## Candidate search for a given maximum gap near the Fermi level among point defects in crystals that contain indium

10 point defects in crystals that contain indium are candidates. Goal: maximum gap near the Fermi level 3.4 eV within 0.1 eV. The maximum gap near the Fermi level of each is computed in turn with PBE in GPAW 26.7.0. Distance to the site's neighbours from earlier calculations, by candidate:

```
candidate     crystal structure                                                                defect  mean distance to neighbours (Å)
Cs2InAgCl6                Fm-3m                                                              16.7% Se                            2.619
Al3InAs4                  P-43m                                            Si-doped, cell of 32 atoms                            2.481
Al3InO6                      R3                                            Cd-doped, cell of 40 atoms                            2.257
YScInN3                    Imm2                                            Sn-doped, cell of 30 atoms                            2.314
AlInAs2                     R3m  Zn-doped, −1.2% biaxial strain in the (0001) plane, cell of 28 atoms                            2.469
GaInP2                     P3m1                                            Hg-doped, cell of 36 atoms                            2.572
InS                        Pnnm                                                              6.25% As                            2.687
AlIn2AsP2                  P3m1                                            Si-doped, cell of 24 atoms                            2.503
Al2In2SbAs2P                 Pm                                                              12.5% Si                            2.553
InAlN2                     P3m1                                            Si-doped, cell of 36 atoms                            1.799
```

Earlier results for point defects in crystals that contain indium show that those with a larger distance to the site's neighbours mostly have a smaller maximum gap near the Fermi level. This guides the choice of candidates.

1. Starting with Cs2InAgCl6 with 16.7% Se, the calculation gives 0.4 eV.
2. Below target. Cd-doped Al3InO6, whose distance to the site's neighbours is smaller at 2.257 Å, gives 3.3 eV.

This is the crystal that was sought. The search ends.